Goal: find, among 13 crystals of space group P3m1, a crystal with an effective hole mass of 0.571 mₑ, within 0.020 mₑ. We run LDA in Quantum ESPRESSO 7.5 on one candidate at a time. Here is the band gap of each candidate, from earlier calculations:

| candidate | band gap (eV) |
|---|---|
| TiSi2C3 | 0.6 |
| YScN2 | 1.2 |
| MgZn2S3 | 2.3 |
| BeCd2Te2Se | 0.5 |
| Ga3AlN4 | 2.5 |
| HfSi2C3 | 0.5 |
| B6Sb5P | 0.5 |
| YGaBiN3 | 0.5 |
| LaScO3 | 3.6 |
| La2AsN | 0.7 |
| Zn4SeS3 | 1.6 |
| Sc2Al3GaN6 | 0.9 |
| Al2InAsP2 | 0.6 |

Looking at earlier results for crystals of space group P3m1, we see that a larger band gap usually comes with a larger effective hole mass. That tells us where to look. Starting with HfSi2C3, the result is 0.271 mₑ. This is too low. A crystal with a larger band gap is next. This is YScN2, with a band gap of 1.2 eV. It gives 0.440 mₑ. Fitting a straight line through the last two results, we'd want a band gap of roughly 1.7 eV. Zn4SeS3 comes closest among the rest at 1.6 eV. It gives 0.356 mₑ. So Zn4SeS3 took us further from the target, even though band gap said otherwise. Band gap is only a rough guide, and the search continues. Since the result is below the target, we pick Ga3AlN4 with its larger band gap of 2.5 eV. That gives 0.565 mₑ. This crystal fits, and the search ends after four runs.